# Matching a wanted Debye temperature within crystals of space group R3m that contain phosphorus

This search goes through 10 crystals of space group R3m that contain phosphorus looking for a Debye temperature of 232.41 K, within 10.00 K. We run PBEsol in VASP 6.6.1 on one candidate at a time. The mean atomic mass is already known for every candidate and is listed below.

| candidate | mean atomic mass (u) |
|---|---|
| Al2AsP | 39.96 |
| Ga2AsP | 61.34 |
| AlGa4P5 | 46.07 |
| In2AsP | 83.88 |
| In2SbP | 95.59 |
| Al3Ga2As3P2 | 50.71 |
| AlIn3Sb3P | 95.96 |
| AlTlAsP | 84.31 |
| InBPN | 42.65 |
| B12AsP | 16.83 |

Among crystals of space group R3m that contain phosphorus, a higher mean atomic mass has mostly gone with a lower Debye temperature in earlier results, so that is our guide here.

The search opens with AlGa4P5. Its Debye temperature is 447.88 K.

That is too high, so we moved to a crystal with a higher mean atomic mass: Ga2AsP, at 61.34 u. It gives 377.89 K.

From the last two points, a straight line suggests a mean atomic mass of about 93.08 u. We picked In2SbP, the closest remaining candidate at 95.59 u, and got 226.67 K.

With that, we have found the crystal we wanted, and no further candidates need checking.